# Finding the strain along [111] under uniaxial stress that gives Si (diamond) a target volume per atom

For Si (diamond), we look for the strain along [111] under uniaxial stress that gives a volume per atom of 20.174 Å³ within 0.020 Å³, using PET-OMAD-S calculations in UPET 0.3.1. The setup permits runs at -2, -1, 0, +1 and +2 %. No intermediate or further settings enter the calculation.

The first run, at 0 %, gives 20.051 Å³.
So far the value is too low. We know that stretching a crystal usually gives it more volume. The next run therefore uses +2 % and returns 20.283 Å³.
A straight line through the two latest runs points to about +1.1 %. The closest available setting, +1 %, returns 20.167 Å³.
That meets the tolerance, so no further run is needed.